The task here is to find the share of Hf replaced by Zr that brings the lattice parameter a of Ba2CaHf3O9 (Amm2) to 4.181 Å, with a tolerance of 0.002 Å. The answer comes from calculations with SevenNet-l3i5 using SevenNet 0.13.0. Calculations are available only at the following settings: 0, 33.3, 66.7 and 100 %.

The search begins at 100 %, where the result is 4.214 Å. Since the first run already sat at one end of the range of settings and its value was too high, the remaining candidates all lie on one side of it. Of these, 33.3 % comes next, and it gives 4.181 Å. This is within the tolerance of the target, so the search ends here.